Search over the pressure for a target density of Mo3Sb2 (R-3m)

Using revTPSS in VASP 6.6.1, we searched for the pressure at which the density of Mo3Sb2 (R-3m) came to 9.43 g/cm³, within 0.03 g/cm³. We were able to run the calculations at 0, 3, 6 and 9 GPa and at no other settings.

I started at 9 GPa, which gave 9.76 g/cm³. At this point the value was too high. From physics, pressure raises the density. Following this, 6 GPa was run next and gave 9.60 g/cm³. From a straight line through the two most recent runs, the target lay at about 2.8 GPa. The next run was made at 3 GPa, the nearest available setting, and gave 9.42 g/cm³. This met the target of 9.43 g/cm³ within the tolerance, so the search was complete.